I ask which of 9 single layers has an ionisation energy of 4.078 eV, within 0.200 eV, and calculate the ionisation energy one candidate at a time with SCAN in VASP 6.6.1. The geometries come from an earlier relaxation with PBE, not from the method used for the properties. From earlier calculations, I have the following values of band gap for the candidates.

```
candidate,band gap (eV)
CdGeCl6,2.90
FePTe3,0.45
Pb4S3O,1.10
CdSiCl6,4.30
GeTe,0.89
CdSnCl6,3.41
Hf2TiSe3S3,0.53
SbAsN2,2.07
WMoS4,1.80
```

Earlier results for single layers show that those with a larger band gap mostly have a higher ionisation energy. I use this trend to guide the choice of the next candidate.

The first candidate is SbAsN2, for which I obtain 5.090 eV. With the result above the target, I move to Pb4S3O, whose band gap of 1.10 eV is smaller. The calculation gives 4.061 eV. I therefore take this crystal as the one I was looking for, since its result meets the target within the tolerance. In total I made two runs.